A crystal with a Young's modulus of 60.6 GPa, within 5.0 GPa, was sought among 9 crystals with the antifluorite structure. The Young's modulus was calculated for one candidate after another with LDA in SIESTA.

The formation energy of each candidate is known from earlier calculations and is listed below.

| candidate | formation energy (eV/atom) |
|---|---|
| Ga2Pd | -0.413 |
| Al2Ru | -0.302 |
| In2Cd | 0.063 |
| Ru2P | -0.321 |
| Al2Co | -0.328 |
| Ir2P | -0.417 |
| Zn2Si | 0.204 |
| Al2Ir | -0.690 |
| In2Au | -0.228 |

For crystals with the antifluorite structure, a higher formation energy has been found in earlier results to go mostly with a lower Young's modulus. The choice was guided by this.

1. The first candidate taken was In2Cd, and its Young's modulus came out as 16.0 GPa.
2. Too low a result was obtained, and the next candidate, In2Au, was picked for its lower formation energy of -0.228 eV/atom. Its result is 63.8 GPa.

This agrees with the target of 60.6 GPa within the tolerance, and the search was concluded with this crystal. In total, two runs were made.